Finding the share of Te replaced by Se that gives GeTe (single layer) a chosen ionisation energy

In this part I wanted to find out at which share of Te replaced by Se the ionisation energy of GeTe (single layer) reaches 4.21 eV, within 0.01 eV. To answer this I ran calculations with revPBE in VASP. For the geometry of each crystal I used structures relaxed earlier with PBE. I could only run the calculations at 0, 37.5, 50, 75 and 100 %.

For a starting point I chose 100 %. This gave 4.42 eV. I began with the extreme setting, but the value it gave was too high. All remaining settings lay on one side of it. With 50 % I obtained 4.24 eV. I drew a straight line through my last two results, which crosses the target near 42 %. The nearest setting available was 37.5 %, giving 4.21 eV. Because this result is within the tolerance of the target, I did not need any further runs.